Target mean nearest-neighbour distance of Mg2SiO4 (I4/mmm): search over pressure

Sought: the pressure at which Mg2SiO4 (I4/mmm) has a mean nearest-neighbour distance of 1.8141 Å, within 0.0010 Å. Calculated with rigid-ion Morse in LAMMPS. The available settings are limited to 0, 2.5, 5 and 10 GPa.

A first run at 5 GPa yields 1.8255 Å.

The current value is too high. It is known that pressure usually brings the atoms closer together. The next setting is therefore 10 GPa, giving 1.8140 Å.

This meets the target within the tolerance. The search ends after two runs.

By interpolation, exactly 1.8141 Å corresponds to about 9.96 GPa.